Which of 12 films that contain indium had an ionisation energy of 5.32 eV, within 0.04 eV? The ionisation energy was calculated for one candidate at a time with HSE06+D3(BJ) in VASP. Before these calculations, the crystal structures had been relaxed with PBE.

The table below shows the band gap for every candidate, taken from earlier calculations.

```
candidate           crystal structure    film  band gap (eV)
GaIn2AsP2(010)                   Imm2   8.3 Å          1.671
InN(11-20)                   wurtzite   7.1 Å          1.281
Al2Ga2InAs5(11-20)                R3m   8.2 Å          1.767
InSb(110)                 zinc blende   9.3 Å          1.288
In2SbAs(11-20)                    R3m   9.1 Å          1.215
GdInN2(11-20)                    R-3m   5.2 Å          0.225
InAs(110)                 zinc blende   6.6 Å          1.128
GaInAs2(11-20)                   P3m1   8.4 Å          1.748
In3As2P(11-20)                   P3m1   8.6 Å          1.562
AlInS3(11-20)                     R3c  12.7 Å          2.451
GaInSb2(11-20)                   P3m1   6.8 Å          1.100
GaIn2Sb2As(100)                  Imm2   8.9 Å          1.361
```

The choice of candidates drew on a pattern seen earlier in films that contain indium: where the band gap was larger, the ionisation energy was mostly higher as well. First came InN(11-20), and its ionisation energy turned out to be 5.98 eV. With the result too high, the next pick was GaInSb2(11-20), whose band gap was smaller at 1.100 eV. It gave 5.29 eV. The match was close enough to 5.32 eV, and the search among the crystals ended with this one.